The share of O replaced by S at which CdO (rock salt) reaches the Poisson's ratio I was after

At which share of O replaced by S does the Poisson's ratio of CdO (rock salt) come to 0.349, within 0.002? I tried to answer this with PBEsol calculations in the unnamed plane-wave code. I could only run the calculations at 0, 25, 50, 75 and 100 %, so the answer has to come from those settings.

At 75 %, the result is 0.313. Since the value is too low and one run cannot show the direction, I added a run at 25 %. It gives 0.331.

That step went the right way but not far enough, so I went further, to 0 %. It gives 0.350. That is close enough to the target of 0.349, so the search ends after three runs. An interpolation between the runs suggests that exactly 0.349 is reached near 1.3 %.